**Tuning the lattice parameter a of Al2CO (R3m) by changing the share of O replaced by S**

We searched for the share of O replaced by S at which Al2CO (R3m) had a lattice parameter a of 3.379 Å, allowing a deviation of 0.010 Å. All runs used PBEsol in GPAW. We could only run calculations at 0, 25, 50, 75 and 100 %, so we limited the search to these settings.

At 50 %, the first calculation gave 3.322 Å. That was too low. To learn which way the value changed, we ran a second calculation at 25 %, which gave 3.280 Å.

A linear estimate from the last two runs put the target near 84 %. We used 75 %, the closest setting we could take, and obtained 3.381 Å. This was within the tolerance, so the search stopped here.